At which strain along [001] under uniaxial stress does the mean nearest-neighbour distance of ZrO2 (P4_2/nmc) reach 2.0872 Å, give or take 0.0010 Å? Calculations with PBEsol in Quantum ESPRESSO can answer that. Only -3, -1.5, 0, +1.5 and +3 % are available as settings for the runs.

We start at 0 % and get 2.0738 Å. That lies below the target. To see which way to go, a second run is made at +3 %, and it gives 2.0617 Å.

Drawing a straight line through the last two results puts the target near -3.3 %. We take -3 %, the closest setting on offer, and get 2.0871 Å. This meets the target of 2.0872 Å within the tolerance, so no further runs are needed. In all, the search took three runs.